### Finding the thickness of a film with (11-20) faces that gives MgZnSe2 (R3m) the wanted electron affinity

We want to find the thickness of a film with (11-20) faces at which MgZnSe2 (R3m) has an electron affinity of 3.582 eV, give or take 0.030 eV. To find it, we run r2SCAN in the unnamed code. We can only run the calculation at a fixed set of settings, namely 4.1, 8.3, 12.4 and 16.6 Å.

We start at 8.3 Å and get 3.385 eV. That's under the target, and a single run doesn't show the direction. So we try 4.1 Å, and that gives 3.085 eV.

That moved us the wrong way, so we try 16.6 Å, on the other side, and get 3.593 eV. So the result falls within the tolerance, and the search is finished after three runs.